### Screening crystals that contain magnesium by band gap

This search covers 10 crystals that contain magnesium. The target is a band gap of 1.3 eV, within 0.2 eV. We run HSE06@PBE in GPAW for one candidate at a time. The crystal structures were relaxed beforehand with another method, PBEsol. The mean atomic mass of each candidate is already known. It is listed below.

```
candidate,mean atomic mass (u)
MgTaNbO6 (P-42_1m),44
MgZnCd2S4 (I-4),55
Mg3CdS4 (P-6m2),39
MgAgF3 (cubic perovskite),38
Mg3Pb3SeS5 (P3m1),78
Mg3CdSe4 (Amm2),63
Mg4TeSe3 (Cm),58
Mg2Sn3O8 (C2/m),41
KNaMgF4 (I4mm),23
MgZnAl4O8 (F-43m),23
```

This rule holds for crystals that contain magnesium in earlier results: if the mean atomic mass is higher, the band gap is mostly smaller. It guides the search. We start with Mg4TeSe3. Its band gap comes out as 2.8 eV. Too high. We move to a higher mean atomic mass and choose Mg3CdSe4, whose mean atomic mass is 63 u. The result is 2.8 eV. This is too high. So we pick a crystal with a higher mean atomic mass: Mg3Pb3SeS5, with 78 u. It gives 0.9 eV. We made three runs toward the target of 1.3 eV. None of them found the wanted crystal. By the search rule and these results, its mean atomic mass should be between 63 u and 78 u. There is no untried candidate in this range. The closest was Mg3Pb3SeS5, with 0.9 eV.